The search covers 11 crystals that contain calcium, looking for a maximum zone-centre phonon frequency without LO shift of 724.2 cm⁻¹ within 20.0 cm⁻¹. I calculated the maximum zone-centre phonon frequency without LO shift for one candidate at a time, with PBEsol in VASP.

The table below lists the volume per atom for each candidate, as known from earlier calculations.

| candidate | structure | volume per atom (Å³) |
|---|---|---|
| CaPbBi2 | P4/mmm | 29.49 |
| CaLaAlO4 | I4mm | 11.94 |
| SrCaHf2O6 | P4/mmm | 13.57 |
| CaZrF6 | Fm-3m | 19.30 |
| CaSeO4 | I4_1/a | 12.34 |
| CaSi2 | P4_332 | 21.04 |
| SrCa2AsN | P4/mmm | 22.58 |
| CaCdGeP2 | P6_3mc | 22.72 |
| Na3CaYTe4 | P-43m | 37.42 |
| CaAs2O6 | P-31m | 11.61 |
| CaMg2SbN | P4/mmm | 18.33 |

The choice is guided by earlier results for crystals that contain calcium: in those, a larger volume per atom mostly came with a lower maximum zone-centre phonon frequency without LO shift. The search begins with CaMg2SbN. Its maximum zone-centre phonon frequency without LO shift is 406.9 cm⁻¹. Since the value falls short, the next candidate is CaLaAlO4, whose volume per atom of 11.94 Å³ is smaller. The result is 730.0 cm⁻¹. With 730.0 cm⁻¹, CaLaAlO4 is close enough to 724.2 cm⁻¹. That makes two runs altogether.